We want to know at which pressure the isotopically pure lattice thermal conductivity at 300 K of Na2Te (antifluorite) comes to 5.5 W/(m K), allowing a deviation of 0.1 W/(m K). Calculations with PBEsol in VASP give the answer. The set of allowed settings is limited to 1.5, 3, 4.5 and 6 GPa.

At 4.5 GPa, the first run gives a value of 7.6 W/(m K). That is too high. To find out which way to move, a second run at 6 GPa is needed. It gives 7.8 W/(m K). This took us further from the target. A run on the other side, at 1.5 GPa, yields 5.5 W/(m K). That is close enough to 5.5 W/(m K), and no further runs are needed.